### Search over biaxial strain in the (0001) plane for a wanted maximum zone-centre phonon frequency without LO shift of SiGe (wurtzite)

The aim was to find the biaxial strain in the (0001) plane at which the maximum zone-centre phonon frequency without LO shift of SiGe (wurtzite) reached 398 cm⁻¹, within 1 cm⁻¹. Calculations with vdW-DF-cx in VASP were used to answer this. Only the settings 0, +1.2, +2.4 and +3.6 % were available for the runs.

The first run, at 0 %, gave 403 cm⁻¹. A value that was too high came from the first run, which had used the setting at the end of the range. The search therefore continued with +1.2 % on the only side left, and this run gave 398 cm⁻¹. With the result within the tolerance around the target of 398 cm⁻¹, the search was complete after two runs.